The question is at which strain along [1-100] under uniaxial stress the volume per atom of ZnCdTe2 (P3m1) reaches 31.098 Å³, within 0.010 Å³. Calculations with PBEsol in VASP 6.6.1 are used to answer it. The accessible settings are limited to -0.8, 0, +0.8 and +1.6 %, and the answer is therefore confined to these values.

A first calculation was made at 0 %. It gave 31.006 Å³.

Since the value so far is too low and stretching a crystal usually gives it more volume, the search continued with +1.6 %. This run gave 31.197 Å³.

A linear estimate from the last two results places the target near +0.77 %. The run at +0.8 %, the closest setting available, gave 31.101 Å³.

The target is thus met within the tolerance, and the search concludes.

The following table lists the runs in the order of their execution.

| strain (%) | volume per atom (Å³) |
|---|---|
| 0 | 31.006 |
| 1.6 | 31.197 |
| 0.8 | 31.101 |